We seek the shear strain between [100] and [001] at which HgPd (P4/mmm) has a mean nearest-neighbour distance of 2.818 Å, within 0.002 Å. The answer comes from PBEsol calculations in CP2K. Only the settings 0, +1.5, +3 and +4.5 % are available for runs.

The search begins at 0 %, with a result of 2.848 Å. The search started from an extreme setting. That run gave a value that was too high. All remaining settings therefore lie on one side. The next choice was +1.5 %, which gave 2.833 Å. By a linear estimate from the last two runs, the target lies near +3.0 %. The closest setting is +3 %. Its result is 2.818 Å. The value falls within the tolerance. The search took three runs in all.